### Finding the share of Sc replaced by Al that gives YSc3Ga2N6 (Pmm2) a chosen formation energy

We want to find the share of Sc replaced by Al at which YSc3Ga2N6 (Pmm2) has a formation energy of -0.8686 eV/atom, give or take 0.0200 eV/atom. To get there we run PBE calculations in Quantum ESPRESSO. Keep in mind that runs are possible only at 0, 33.3, 66.7 and 100 %, and at no other setting.

We begin at 100 %, which gives -0.7180 eV/atom.

Since the first run sat at one end of the range and its value was already too high, there is only one direction left to go. So we move to 66.7 %, which gives -0.8625 eV/atom.

Close enough, so no further runs are needed.